Here the goal is a density of 4.33 g/cm³ for ZnS (P6_3mc), to within 0.01 g/cm³, by adjusting the pressure. I did the calculations with r2SCAN+D4 in the unnamed code. I can only run the calculations at 0, 1.5, 3 and 4.5 GPa, so the answer has to come from one of those settings.

First I tried 0 GPa. That gives 4.18 g/cm³. So far the value is too low. We know that pressure raises the density, so the next setting I tried was 3 GPa. It gave 4.33 g/cm³. That meets the target within the tolerance, after two runs.